The aim of this series of runs is to find the thickness of a film with (001) faces at which the density of states near the Fermi level of CoNiSi2 (P2_1) reaches 0.510 states/eV per atom, within 0.004 states/eV per atom. Each run is a PBE calculation in VASP 6.6.1. The settings available for runs are 4.5, 8.9, 13.4 and 17.9 Å, and each run uses exactly one of them.

Starting at 4.5 Å, the value obtained is 0.564 states/eV per atom. The search began at one end of the settings, where the result turned out too high. Only one direction was left open after that, and the following run, at 13.4 Å, gave 0.494 states/eV per atom.

The target now lies between the results at 4.5 Å and 13.4 Å, so the next run is at 8.9 Å, between the two, and gives 0.509 states/eV per atom. With this the search was complete, since the result is within the tolerance.